We search for the biaxial strain in the (0001) plane that brings the minimum direct gap of SiGe (P3m1) to 2.118 eV within 0.080 eV, using M05-2X in VASP. The crystal structures stem from an earlier r2SCAN relaxation. Runs are available at 0, +1.5, +3 and +4.5 % and at no other setting.

Our first run uses +4.5 % and returns 1.978 eV.

Because the first run sits at an extreme setting and falls short of the target, every remaining candidate lies on one side of it. The next run uses +1.5 % and yields 2.787 eV.

Since the results at +1.5 % and +4.5 % bracket the target, the next run uses +3 %, which lies between them, and yields 2.361 eV.

Between +3 % and +4.5 %, two adjacent settings, the result passes through 2.118 eV. Neither setting comes within the tolerance, and the search ends here. +4.5 % lies closest with 1.978 eV. A straight line through both results meets the target at about +4.0 %.